The band gap we want: a search through crystals of space group R3 that contain oxygen

I search 10 crystals of space group R3 that contain oxygen for a band gap of 1.3 eV, within 0.1 eV. Each candidate gets its own PBEsol calculation in GPAW. Here is the formation energy for each candidate, as known from earlier calculations.

| candidate | formation energy (eV/atom) |
|---|---|
| VAl2BiO6 | -2.29 |
| LaAlBi2O6 | -2.13 |
| Al2GaInO6 | -2.37 |
| NiCu2WO6 | -1.13 |
| InNi2BiO6 | -1.07 |
| ZrMn2GeO6 | -2.03 |
| Na2TaNbO6 | -2.62 |
| InFe3O6 | -1.31 |
| FeCoBi2O6 | -1.18 |
| Sc3InO6 | -3.10 |

Among crystals of space group R3 that contain oxygen, a higher formation energy mostly goes with a smaller band gap, according to earlier results. That guides which candidate I try. First comes LaAlBi2O6. Its band gap is 2.8 eV. That is too high, so I take a crystal with a higher formation energy next: InFe3O6, whose formation energy is -1.31 eV/atom. It gives 0.5 eV. The result falls short, so a crystal with a lower formation energy comes next. For ZrMn2GeO6 (-2.03 eV/atom) I get 1.3 eV. This meets the target 1.3 eV within the tolerance, and the search ends with this crystal.